### HfSi2 (Cmcm): adjusting the thickness of a film with (001) faces to set the density of states near the Fermi level

The task is to find the thickness of a film with (001) faces that gives HfSi2 (Cmcm) a density of states near the Fermi level of 0.340 states/eV per atom within 0.020 states/eV per atom. Each run is an r2SCAN calculation in VASP. All geometries come from an earlier relaxation with PBEsol. Calculations can only be done at 3.6, 5.5, 7.3 and 9.1 Å.

The first run is at 5.5 Å and gives 0.414 states/eV per atom. Too high, and one result says nothing about the direction. The next run, at 9.1 Å, gives 0.270 states/eV per atom.

The target lies between the results at 5.5 Å and 9.1 Å, so the next run is at 7.3 Å, between the two. It gives 0.329 states/eV per atom. That is within the tolerance, so the search stops here.